Which of 9 crystals of space group R3 has a band gap of 5.0 eV, within 0.1 eV? We calculate the band gap for one candidate at a time, using PBE in GPAW. For each candidate, the mean atomic mass is known in advance. The values are listed here.

```
candidate	mean atomic mass (u)
Cd2SiGeO6	42.2
HfTiNi2O6	44.0
YAl3O6	26.6
TiIn3O6	48.8
Li2GeTeO6	31.0
Si5GeSnC5	32.7
Li2SnTeO6	35.6
Co3PO4F3	29.9
Li2PbTeO6	44.5
```

Among crystals of space group R3, a higher mean atomic mass mostly goes with a smaller band gap. This is known from earlier results. It guided my choice. The search begins with Cd2SiGeO6. Its band gap is 1.8 eV. The value is too low, so the next crystal needs a lower mean atomic mass. We try Co3PO4F3 (29.9 u) and get 0.4 eV. Co3PO4F3 did not behave as expected. Its result is further from the target. This shows that mean atomic mass is not the only factor. We keep searching. Since the result is too low, we look for a lower mean atomic mass. YAl3O6 has 26.6 u. Its result is 5.0 eV. The target is met by YAl3O6, at 5.0 eV. In total we made three runs.